For ZrTaCu2 (P4mm), we search for the pressure that gives a volume per atom of 16.368 Å³ within 0.030 Å³, using revPBE in VASP 6.6.1. The data set contains runs at 0, 2, 4 and 6 GPa only.

A first run at 0 GPa returns 16.594 Å³. The current value is too high, and pressure lowers the volume per atom. The search therefore continues with 2 GPa, where it finds 16.361 Å³. That matches the target of 16.368 Å³ within the tolerance, and the search ends after two runs. Between the runs, interpolation reaches exactly 16.368 Å³ at roughly 1.94 GPa.